Band gap across crystals of space group Cm: searching for a target value

Out of 10 crystals of space group Cm, the goal is one with a band gap of 1.08 eV, within 0.04 eV. Candidates are calculated one after another with PBE+D3 in SIESTA. Here are the volumes per atom of the candidates, taken from calculations done before:

<table>
<tr><th>candidate</th><th>volume per atom (Å³)</th></tr>
<tr><td>Ga5SbAs4</td><td>24.9</td></tr>
<tr><td>Zn3PbTe2Se2</td><td>29.1</td></tr>
<tr><td>AlGaIn2N4</td><td>13.5</td></tr>
<tr><td>GaInN2</td><td>13.8</td></tr>
<tr><td>Cd4SeS3</td><td>26.2</td></tr>
<tr><td>GaIn2Sb3</td><td>33.7</td></tr>
<tr><td>Cd5Hg3Te8</td><td>35.1</td></tr>
<tr><td>AlGaInP3</td><td>22.6</td></tr>
<tr><td>AlGaInN3</td><td>12.6</td></tr>
<tr><td>Al4SbAsP2</td><td>23.6</td></tr>
</table>

A rule of thumb from earlier work on crystals of space group Cm: where the volume per atom is larger, the band gap is mostly smaller. This guides the choice here. The first candidate is Cd5Hg3Te8, and its band gap comes out at 0.22 eV. Too low. A smaller volume per atom should help, so AlGaInP3 is next, with a volume per atom of 22.6 Å³, and it gives 1.11 eV. So this crystal is the one, found after two runs.